# Dependence of the density of BaTiO3 (Amm2) on biaxial strain in the (100) plane

The target is a density of 5.890 g/cm³ ± 0.020 g/cm³ for BaTiO3 (Amm2). The biaxial strain in the (100) plane is varied, and each setting is evaluated with PBE in VASP. No settings other than -2.4, -1.2, 0, +1.2 and +2.4 % are accessible in the calculations.

Starting at 0 % gave 5.715 g/cm³. It is known that stretching a crystal usually lowers its density. Because the current value is too low, -2.4 % was chosen next, and it yielded 5.900 g/cm³.

The target of 5.890 g/cm³ is thereby met within the tolerance, and the search was stopped. Interpolation between the runs indicates that exactly 5.890 g/cm³ would be reached at about -2.27 %.